Using VASP and PBEsol, we look for the strain along [001] under uniaxial stress at which the calculated minimum direct gap of Zr3HfO8 (Pmm2) equals 4.22 eV, allowing a deviation of 0.01 eV. Keep in mind that runs are available only at -1.2, 0, +1.2 and +2.4 %, so the answer has to be one of these values.

The first calculation, at 0 %, yields 4.19 eV. This is too low, and from a single run we cannot tell which way to go, so we make a second run at +1.2 %. It gives 4.22 eV. Since the value now falls within the tolerance, no further runs are needed, and the search finishes after two runs.